# Search among films with (101) faces for a target electron affinity

Among 8 films with (101) faces, which one has an electron affinity of 1.94 eV, within 0.08 eV? HSE06@PBE calculations in GPAW are run for one candidate at a time. Geometries were not relaxed here. They were taken from a relaxation with PBE.

The table below gives the band gap of every candidate. These values come from earlier calculations.

```
candidate        crystal structure    film  band gap (eV)
Bi2SO2(101)                 I4/mmm  11.1 Å            2.5
KInTe2(101)                 I4/mcm   8.5 Å            2.1
SnO2(101)                   rutile  10.8 Å            2.0
In2CdSe4(101)                I-42m  15.9 Å            1.6
ZnIn2Se4(101)                I-42m  15.7 Å            1.7
HfO2(101)                 P4_2/nmc  11.9 Å            6.0
Cs2SnI4Br2(101)             I4/mmm  20.5 Å            1.3
Bi2SeO2(101)                I4/mmm   3.7 Å            2.4
```

For films with (101) faces, earlier results indicate that the electron affinity is mostly smaller where the band gap is larger. The search uses this to decide which candidate to try.

The search starts with ZnIn2Se4(101). The result is 4.74 eV. Above the target. A larger band gap is needed, so HfO2(101) comes next, with 6.0 eV. Its result is 1.99 eV. Result: HfO2(101), with 1.99 eV. This meets the target.